Screening crystals of two elements for a target density

We search 12 crystals of two elements for a density of 4.6 g/cm³. The tolerance is 0.5 g/cm³. Candidates are calculated one after the other with PET-OMat-S in UPET. We already know the mean atomic mass of all candidates. The table shows it.

| candidate | structure | mean atomic mass (u) |
|---|---|---|
| Fe4Co3 | R-3m | 57.2 |
| Pt4Ru | Immm | 176.3 |
| Nb2W | Fmmm | 123.2 |
| Si4C | R3m | 24.9 |
| Ta5Ge3 | I4/mcm | 140.3 |
| Mo3Si | Fm-3m | 79.0 |
| Si3Sn5 | Cm | 84.7 |
| ScH2 | fluorite | 15.7 |
| TaRh | P4/nmm | 141.9 |
| CuS | P6_3mc | 47.8 |
| WSi2 | fluorite | 80.0 |
| TaAg | CsCl type | 144.4 |

For crystals of two elements, mean atomic mass and density mostly rise together in earlier results. A higher mean atomic mass therefore suggests a higher density.

First, Nb2W: the density is 11.7 g/cm³.

Since the value is too high, we try Fe4Co3. Its mean atomic mass of 57.2 u is lower. The result is 8.3 g/cm³.

This is too high, so a crystal with a lower mean atomic mass is next: Si4C, with 24.9 u. It gives 2.6 g/cm³.

Linear estimate: a mean atomic mass of about 36.2 u. Nearest remaining candidate: CuS, at 47.8 u. Result: 4.5 g/cm³.

This crystal matches the target of 4.6 g/cm³. No further candidates are needed.